Which biaxial strain in the (001) plane brings the volume per atom of CeO2 (fluorite) to 13.353 Å³, within 0.040 Å³, can be answered with PBEsol calculations in GPAW, and that is what was done here. The calculations can only be done at -2, -1, 0, +1 and +2 %, not at values in between.

The search begins at 0 %, which gives 13.156 Å³. Because stretching a crystal usually gives it more volume, a result that is too low points toward +2 %. Running that setting gives 13.527 Å³.

A linear estimate from the last two results points to roughly +1.1 %. Running at +1 %, the nearest setting to that, gives 13.340 Å³. That falls within the tolerance, so no further runs are needed.